**Locating the biaxial strain in the (001) plane at which InFePN (Pmm2) reached the desired mean nearest-neighbour distance**

Calculations with PBEsol in VASP were made to find at which biaxial strain in the (001) plane the mean nearest-neighbour distance of InFePN (Pmm2) would come to 1.9789 Å, with a tolerance of 0.0030 Å. Only the settings -3, -1.5, 0, +1.5 and +3 % were open to calculation.

A first run was made at +3 %. It gave 2.0340 Å. Because stretching a crystal usually moves its atoms apart, and the value up to this point was too high, 0 % was taken as the next setting. It yielded 2.0063 Å.

By a linear estimate through the last two points, the target lay at about −3.0 %. At −3 %, the nearest setting that could be used, the result was 1.9808 Å. With this value inside the tolerance, the search was complete after three runs.